The task is to find the pressure at which Ga4InP5 (R3m) has a lattice parameter c of 48.41 Å, within 0.02 Å. For this, calculations are made with CHGNet 0.3.0 in the chgnet package. The choice of settings is limited, since a run can be set up only at 0, 0.5, 1 and 1.5 GPa.

The search is started at 0 GPa, where 48.78 Å is obtained.

So far the result is too high. It is known that pressure usually shortens the lattice parameters. Accordingly, 1 GPa is tried next, and 48.54 Å is obtained.

A linear estimate from the last two runs puts the target at about 1.54 GPa. Since the nearest setting that can be used is 1.5 GPa, the next run is made there. It gives 48.41 Å.

The result is close enough to the target, 48.41 Å, and no further runs are needed. In total, three runs were made.